We want the strain normal to the plane of MgNi2Te3 (P6_322) to be -1.9 %, within 0.2 %. The question is which biaxial strain in the (0001) plane gives this. Calculations with r2SCAN in VASP 6.6.1 answer it. The allowed settings are -1.6, -0.8, +0.8 and +1.6 %. We cannot run a calculation at any other setting.

At -1.6 %, the first calculation gives 2.2 %. We have a value that is too high. It is known that a crystal that is stretched in a plane usually gets thinner across it. This points to +0.8 % as the next setting. That run gives -1.0 %. By a linear estimate, the target is reached at about +1.48 %. We take +1.6 %, the nearest setting. The run gives -1.9 %. This value is close enough to the target of -1.9 %. The search stops here.

We now collect the runs in one table. They appear in the order in which they were made.

```
strain (%),normal strain (%)
-1.6,2.2
0.8,-1.0
1.6,-1.9
```